For MgGeAs2 (I-42d), the question is which pressure brings the band gap to 1.155 eV, within 0.020 eV. Runs with MS-PBEl in VASP settle it. Calculations are available only at the following settings: 0, 1.5, 3 and 4.5 GPa.

The search starts at 4.5 GPa, where the calculation gives 1.431 eV. A value that is too high at the very edge of the range leaves only one side to search. Of the settings on that side, 1.5 GPa comes next. It gives 1.162 eV. The result meets the target of 1.155 eV within the tolerance, which ends the search after two runs.